The 8 crystals of three elements considered here are calculated one at a time with vdW-DF in SIESTA, until one gives a Fermi velocity of 6.35 ×10⁵ m/s within 0.20 ×10⁵ m/s. All structures used here had first been relaxed with r2SCAN.

The following table gives the known mean atomic mass of every candidate.

```
candidate              mean atomic mass (u)
HfSiC2 (Pmm2)                          57.6
TiSiC2 (Pmm2)                          25.0
TaSiC2 (Pmm2)                          58.3
MgCuSn (half-Heusler)                  68.9
SiSnC2 (Pmm2)                          42.7
TiVC2 (R-3m)                           30.7
MgAgSn (half-Heusler)                  83.6
GeSiC2 (Pmm2)                          31.2
```

For crystals of three elements, earlier calculations indicate that the Fermi velocity is mostly higher where the mean atomic mass is higher. The selection of candidates follows this trend.

The first calculation, for MgCuSn, yields 9.96 ×10⁵ m/s. The value lies above the target, so SiSnC2, whose mean atomic mass of 42.7 u is lower, is calculated next, giving 6.23 ×10⁵ m/s. This crystal meets the target within the tolerance and is the one sought, found after two runs.